# Target density of Cr (bcc): scan over pressure

At which pressure does the density of Cr (bcc) come to 7.815 g/cm³, within 0.010 g/cm³? Runs with PBEsol in VASP were made to find out. The set of settings was fixed in advance at 0, 2, 4, 6 and 8 GPa, so runs could be made at these values only.

At 0 GPa, the first run gave 7.765 g/cm³. With the value so far too low, the search moved to the side indicated by the physics, because pressure raises the density. The run at 4 GPa gave 7.872 g/cm³. The last two runs, joined by a straight line, met the target near 1.9 GPa. The next run used 2 GPa, as near as was available, and gave 7.819 g/cm³. The result fell within the tolerance, and no further runs were needed.